In this exercise, we look for the share of Rh replaced by Cu at which Rh (fcc) has a mean nearest-neighbour distance of 2.531 Å, to within 0.008 Å. The calculations use PET-MAD-S 1.6 in UPET. In this exercise, calculations are limited to 0, 25, 75 and 100 %.

The calculation at 0 % comes out at 2.689 Å. Our first run sat at the end of the range of settings, and its value came out too high. Only settings on one side remain, so we try 75 % next, which gives 2.581 Å. The direction was right, the step too small. At 100 %, further along, the result is 2.531 Å. This lies within the tolerance of the target, so no further runs are needed.